At what biaxial strain in the (100) plane does the volume per atom of W2SeS3 (Cm) come to 16.8 Å³, give or take 0.1 Å³? This search answers the question with PET-OMAD-S+D3(BJ) calculations run in UPET 0.3.1. Runs are available at -2, -1, 0, +1 and +2 % and at no other settings.

A first calculation at 0 % returns 17.1 Å³. The value obtained so far is too high. Since stretching a crystal usually gives it more volume, the next run uses -2 %, which gives 16.5 Å³. The linear estimate from the last two runs is about -1.0 %. The nearest setting we can use is -1 %, and it gives 16.8 Å³. That is within the tolerance, and the search stops here, after three runs in total.